**Data for PtGe2 (Pnnm): work function against thickness of a film with (010) faces**

Calculations with PBE in SIESTA were used to determine the thickness of a film with (010) faces at which the work function of PtGe2 (Pnnm) reaches 4.44 eV, within 0.01 eV. No settings other than 6.3, 9.4, 12.6 and 15.7 Å were considered in the calculations.

The value obtained in the first run, at 9.4 Å, is 4.49 eV. The result lies above the target. To find the direction, a second run is performed at 6.3 Å, which yields 4.51 eV. The last step went the wrong way, so 12.6 Å, on the other side, is taken next. It gives 4.44 eV. The deviation from the target is within the tolerance. The search was therefore closed.

All runs described above are listed in the table below, in the order in which they were carried out.

```
thickness (Å),work function (eV)
9.4,4.49
6.3,4.51
12.6,4.44
```